### Search over strain along [0001] under uniaxial stress for a target transverse strain of Zn2SiGeSe6 (R3)

Which strain along [0001] under uniaxial stress gives Zn2SiGeSe6 (R3) a transverse strain of -0.041 %, to within 0.010 %? This is determined by calculations with r2SCAN+D3(BJ) in the unnamed code. The available settings are -1.5, -0.75, +0.75 and +1.5 %, and runs at any other setting are not possible.

Starting at -0.75 % gives 0.048 %.
A crystal that is stretched in one direction usually shrinks across it. With the value too high, +1.5 % is the next setting, and it yields -0.086 %.
From the last two runs, a linear estimate gives roughly +0.74 %. The closest setting that can be used is +0.75 %. It yields -0.046 %.
That meets the target of -0.041 %. Search complete.